The share of Y replaced by Al at which the lattice parameter b of Y3Sc4N7 (C2/m) reaches 3.119 Å, within 0.010 Å, is determined from calculations with PET-OMAD-S in UPET 0.3.1. Runs can be carried out at 0, 33.3, 66.7 and 100 % and at no other settings.

A first run at 0 % gives 3.277 Å.

With the first run placed at the extreme setting and its value too high, all remaining candidates lay on one side. Of these, 66.7 % was calculated next and yielded 3.117 Å. Since the deviation from 3.119 Å is within the tolerance, this setting was accepted and the search was terminated after two runs.